Objective: a lattice parameter c of 7.280 Å ± 0.006 Å for Cd2TeSe (P3m1), reached by adjusting the share of Se replaced by S. Method: PBEsol, run in VASP. Runs can only be made at the following settings: 0, 25, 50, 75 and 100 %.

Starting at 25 %, the result is 7.240 Å. The value falls short of the target. To establish which way to go, a run at 75 % follows. It gives 7.174 Å. Moving the other way, to 0 %, gives 7.277 Å. This is within tolerance of the target, and the search ends.